The question addressed here is which of 11 films that contain silicon has an ionisation energy of 5.35 eV, within 0.10 eV. The ionisation energy is calculated with HSE06@PBE in GPAW 26.7.0, one candidate at a time. Prior to these calculations, all structures were relaxed with PBE. Earlier calculations provide the band gap for each candidate, as given in the following table.

| candidate | crystal structure | film | band gap (eV) |
|---|---|---|---|
| SiGe2(001) | Cmcm | 6.6 Å, H-capped | 1.38 |
| SiSe2(110) | I-42d | 8.5 Å | 2.81 |
| Si2N2O(110) | Cmc2_1 | 18.9 Å | 5.21 |
| Si2Ge(001) | C2/c | 9.7 Å, H-capped | 1.40 |
| LaNbSi2O8(100) | I-4m2 | 3.5 Å | 3.41 |
| SiSn(10-10) | wurtzite | 11.1 Å, H-capped | 1.40 |
| SiGe5(11-20) | P3m1 | 4.0 Å, H-capped | 2.53 |
| Y2Si3N4O3(100) | P-42_1m | 11.5 Å | 2.87 |
| Si2SeO3(0001) | – | 7 Å, Se at the surface | 3.45 |
| SiPbC2(11-20) | P6_3mc | 6.8 Å | 0.94 |
| Si2Ge3Sn(100) | Pmn2_1 | 8.2 Å, H-capped | 1.85 |

Earlier results for films that contain silicon show that those with a larger band gap mostly have a higher ionisation energy. This guides the choice of candidates.

The first crystal calculated is SiGe2(001), with the result 4.89 eV. With the value too low, Si2Ge3Sn(100) is chosen next for its larger band gap of 1.85 eV. Its result is 4.97 eV. The result lies below the target. Moving to a larger band gap, the next candidate is SiGe5(11-20), at 2.53 eV, and it gives 5.37 eV. This crystal is the one looked for, and no further candidates need to be examined.